Screening crystals of two elements for a target Young's modulus

Our task is to find, among 13 crystals of two elements, a crystal whose Young's modulus is 254.82 GPa, within 9.00 GPa. Each candidate is calculated in turn with SevenNet-l3i5, using SevenNet 0.13.0. We start from values of mean nearest-neighbour distance that were already calculated for every candidate:

```
candidate   structure  mean nearest-neighbour distance (Å)
TiMo6            Fmmm                                2.719
FePb2          I4/mcm                                2.891
NiAg             R-3m                                2.738
InSb         wurtzite                                2.874
K3Bi            Fm-3m                                3.780
Fe2Ni          I4/mmm                                2.513
Ge3N4           Fd-3m                                1.946
MnPt3      Cu3Au type                                2.782
Ni3Sb      Cu3Au type                                2.634
CoAg          WC type                                2.712
InN         rock salt                                2.355
HfO2           rutile                                2.098
InN         NiAs type                                2.387
```

We let earlier results for crystals of two elements guide the choice. In those, a larger mean nearest-neighbour distance mostly came with a lower Young's modulus. Our first candidate, Ni3Sb, has a Young's modulus of 152.19 GPa. This is too low, so we turn to a crystal with a smaller mean nearest-neighbour distance: HfO2, whose mean nearest-neighbour distance is 2.098 Å. It gives 252.01 GPa. The search is finished, since this crystal comes close enough to 254.82 GPa. It took two runs.